### Selecting from crystals that contain arsenic by density

This search aimed to find, among 12 crystals that contain arsenic, one whose density came within 0.070 g/cm³ of 4.953 g/cm³. Each candidate was calculated in turn with optB88-vdW using CP2K.

The mean atomic mass of each candidate was already known and is listed in the following table.

<table>
<tr><th>candidate</th><th>mean atomic mass (u)</th></tr>
<tr><td>Y4SbAsS3 (P-6m2)</td><td>72.1</td></tr>
<tr><td>AuSnAs (C2)</td><td>130.2</td></tr>
<tr><td>BAs (zinc blende)</td><td>42.9</td></tr>
<tr><td>In3SbAsP (Cm)</td><td>95.4</td></tr>
<tr><td>InAs (zinc blende)</td><td>94.9</td></tr>
<tr><td>AlGa4Sb3As2 (Imm2)</td><td>82.1</td></tr>
<tr><td>AlAs (zinc blende)</td><td>51.0</td></tr>
<tr><td>GaBAsN (P-6m2)</td><td>42.4</td></tr>
<tr><td>In3As2P (I-4m2)</td><td>87.5</td></tr>
<tr><td>ZnSnAs2 (I-42d)</td><td>83.5</td></tr>
<tr><td>In2AsP (P-4m2)</td><td>83.9</td></tr>
<tr><td>Al2GaB3As3N3 (P-62m)</td><td>35.2</td></tr>
</table>

Earlier results for crystals that contain arsenic showed that those with a higher mean atomic mass mostly had a higher density, and this guided the choice of candidates.

The search began with AlAs, which gave 3.597 g/cm³.

As the result lay below the target, ZnSnAs2 was taken next for its higher mean atomic mass of 83.5 u, and it gave 5.177 g/cm³.

A linear estimate from the last two results put the target near a mean atomic mass of 78.9 u. The closest remaining candidate was AlGa4Sb3As2 (82.1 u), which gave 4.905 g/cm³.

This was the crystal that had been sought, and the search ended there.